The share of Pb replaced by Sr at which the Grüneisen parameter of PbF2 (fluorite) attains 2.59, to within 0.05, is to be determined. For this purpose, calculations are carried out with PBEsol using VASP. The settings open to calculation are restricted to 0, 25, 50, 75 and 100 %.

The search is begun at 50 %, where 2.00 is obtained. This value is too low. Since a single run does not show in which direction to proceed, a second run is made at 0 %. It gives 2.57. Since this falls within the tolerance, the search is complete, two runs having been made.